### The minimum direct gap of AlGa3InN5 (Cm) as the strain along [100] under uniaxial stress is varied

We sought the strain along [100] under uniaxial stress at which the minimum direct gap of AlGa3InN5 (Cm) reaches 1.234 eV, within 0.009 eV. The minimum direct gap was calculated with PBE in VASP. Only 0, +1, +2 and +3 % are available as settings for the runs.

We started at +2 %. This gives 1.124 eV.

The value is too low, and one run does not show which way to go. A run at 0 % gives 1.240 eV. The result is close enough to 1.234 eV, so no further runs were needed.